At which biaxial strain in the (010) plane would the density of AuSn4 (Ccce) come to 8.883 g/cm³, within 0.008 g/cm³? We answered this with PET-OMAD-S runs in UPET 0.3.1. The available runs covered -0.8, 0, +0.8 and +1.6 % and no other settings.

At +0.8 %, the first result was 8.943 g/cm³. Because stretching a crystal usually lowers its density, and the value so far was too high, we moved to +1.6 %. It gave 8.887 g/cm³. The value was within the tolerance, which ended the search.